**Matching a target density of states near the Fermi level within crystals that contain tin**

This search covers 9 crystals that contain tin. The target density of states near the Fermi level is 0.38 states/eV per atom, within 0.02 states/eV per atom. Candidates are calculated one after the other with optB88-vdW in CP2K. The structures used here come from a relaxation with PBEsol. That step came first.

For every candidate, the mean atomic mass is known in advance. It is listed below.

| candidate | mean atomic mass (u) |
|---|---|
| AuSn2SbTe5 (P3m1) | 132.7 |
| CuAg2Sn (Pm) | 99.5 |
| Zr3Sn (Pm-3n) | 98.1 |
| ZrHfSnSe6 (P3m1) | 95.8 |
| CuAuSn2 (P-3m1) | 124.5 |
| AgAu2Sn (Cmcm) | 155.1 |
| SiGe2Sn (R3m) | 73.0 |
| Si2GeSn (P-6m2) | 61.9 |
| HfSnS4 (Cmmm) | 70.9 |

The choice uses a trend seen before in crystals that contain tin. Crystals of this kind with a higher mean atomic mass mostly have a higher density of states near the Fermi level.

Run 1 is for HfSnS4. It gives 0.07 states/eV per atom. Below the target. Next candidate: ZrHfSnSe6, with a higher mean atomic mass of 95.8 u. Result: 0.39 states/eV per atom. This crystal is the one sought. The search ends.